Search among crystals that contain sulfur for a crystal with a prescribed effective hole mass

The aim was to identify, among 11 crystals that contain sulfur, a crystal whose effective hole mass is 0.37 mₑ to within 0.05 mₑ, with each candidate calculated in turn by SCAN in GPAW.

The following table collects the band gaps of the candidates, which are known from earlier calculations.

\begin{tabular}{lrr}
\hline
candidate & structure & band gap (eV) \\
\hline
Zn2Be2SeS3 & P3m1 & 2.7 \\
ZnCd3S4 & P-43m & 1.7 \\
Zr2Si2SO7 & Cm & 3.3 \\
ZnBeS2 & P-4m2 & 3.5 \\
ScCdPS & R3m & 2.3 \\
K3SF & Pm-3m & 3.1 \\
Zn2TeS & P3m1 & 0.7 \\
MgSn2SeS2 & I4/mmm & 0.7 \\
MgS & rock salt & 3.5 \\
CdS & zinc blende & 1.5 \\
Cd4SeS3 & P-43m & 1.3 \\
\hline
\end{tabular}

Since earlier results for crystals that contain sulfur show that a larger band gap mostly goes with a larger effective hole mass, the candidates are chosen with this in mind.

A first calculation for K3SF gives 1.09 mₑ. The value lies above the target, and the next candidate, ZnCd3S4, has a smaller band gap of 1.7 eV. It yields 0.37 mₑ. Since this lies within the tolerance, this crystal is the one that was looked for, and two runs were needed in all.